Which of these 14 crystals of space group P-3m1 has a maximum zone-centre phonon frequency without LO shift of 568.4 cm⁻¹, within 20.0 cm⁻¹? We calculate the maximum zone-centre phonon frequency without LO shift one candidate at a time, using PET-OMAD-S in UPET.

Earlier runs already give the bulk modulus for all candidates. See the table.

```
candidate	bulk modulus (GPa)
Ga3Ni2	128.51
Ti2VC3	250.14
CaAl2C2	124.59
ZrHf2C2N	236.04
ScAlInN3	201.19
CaMg2Bi2	35.42
BaAl2C2	103.77
HfNbAlC	142.50
Ti3Mo3P4C2	206.85
Na2HgCl3	29.08
Ga2PdSi2	76.84
Y3Mg2Sn	48.66
CdPb2Te2S	48.25
GePb2Se3	52.05
```

In earlier results for crystals of space group P-3m1, bulk modulus and maximum zone-centre phonon frequency without LO shift mostly rise together. A higher bulk modulus points to a higher maximum zone-centre phonon frequency without LO shift. The next candidate is picked on that basis. We start with CdPb2Te2S. Result: 182.2 cm⁻¹. The value falls short. A crystal with a higher bulk modulus should help. ScAlInN3, at 201.19 GPa, gives 683.3 cm⁻¹. The last two results, on a straight line, point to a bulk modulus of about 166.12 GPa. HfNbAlC (142.50 GPa) is nearest and gives 625.1 cm⁻¹. A straight line through the last two results puts the target at a bulk modulus of about 85.32 GPa. Of those left, Ga2PdSi2 comes nearest (76.84 GPa). It gives 428.7 cm⁻¹. Linear estimate from the last two results: bulk modulus near 123.54 GPa. Closest remaining candidate: CaAl2C2, at 124.59 GPa. Result: 577.3 cm⁻¹. The target was 568.4 cm⁻¹. This crystal meets it, so the search stops.